## Tuning the volume per atom of W3Mo5N8 (P-3m1) through the biaxial strain in the (0001) plane

The aim of this part of the work was to locate the biaxial strain in the (0001) plane for which the volume per atom of W3Mo5N8 (P-3m1) equals 9.81 Å³ within a tolerance of 0.02 Å³. The calculations were carried out with r2SCAN in VASP. Since runs are possible only at -3, -2, -1 and 0 %, the answer is restricted to these values.

The first calculation, at 0 %, gives 10.10 Å³. It is known that stretching a crystal usually gives it more volume. As the current result was too high, this pointed to -2 % as the next setting, and the run there gave 9.80 Å³. This value lies within the tolerance, so the search was complete after two runs.